The task: find the biaxial strain in the (0001) plane at which the maximum zone-centre phonon frequency without LO shift of Bi2Se3 (R-3m) comes to 160 cm⁻¹, within 1 cm⁻¹. The runs use PET-OMat-S+D3(BJ) in UPET. Only a limited set of settings is available. It consists of 0, +1, +2 and +3 %.

First try: 0 %. This gives 177 cm⁻¹. The first run used the setting at one end of the range. Its result was too high. Only settings on one side remain, so +1 % comes next. It gives 173 cm⁻¹. Right direction, too short a step. We go on to +2 % and get 167 cm⁻¹. Next comes a linear estimate. The last two runs point to about +3.2 %. At +3 %, the closest setting, the result is 161 cm⁻¹. Close enough. The target of 160 cm⁻¹ is reached, and the search ends after four runs.